Target: a volume per atom of 16.33 Å³ for LiAg7 (Fm-3m), within 0.01 Å³. Setting to vary: strain along [110] under uniaxial stress. Each value is calculated with PET-OMAD-S in UPET. The setting is limited to a fixed set. It can take -1.6, -0.8, 0, +0.8 and +1.6 %, and nothing in between.

First run: -0.8 %. Result: 16.29 Å³.

The value so far is too low. Since stretching a crystal usually gives it more volume, the next setting is +0.8 %. It gives 16.38 Å³.

A straight line through the last two runs reaches the target at about -0.09 %. The nearest available setting is 0 %. It gives 16.34 Å³.

This meets the target. At 0 %, the value is 16.34 Å³. The search took three runs.

All runs so far are collected in the table below, in order.

```
strain (%)  volume per atom (Å³)
-0.8                       16.29
0.8                        16.38
0                          16.34
```